This entry tracks the search for the biaxial strain in the (001) plane that brings the mean nearest-neighbour distance of NiCu (I4_1/amd) to 2.5249 Å, within 0.0005 Å, using PBE calculations in CP2K 2026.2. We only have calculations at 0, +0.75, +1.5 and +2.25 %, so those are the settings to choose from.

A first calculation at 0 % comes out at 2.5284 Å.
An extreme setting was tried first. The value there is too high. Only one direction is left open. Setting +1.5 % is run next. It yields 2.5216 Å.
The last two points, joined by a straight line, hit the target at about +0.77 %. At +0.75 %, the nearest setting on offer, the result is 2.5250 Å.
That is within the tolerance, so the search stops here.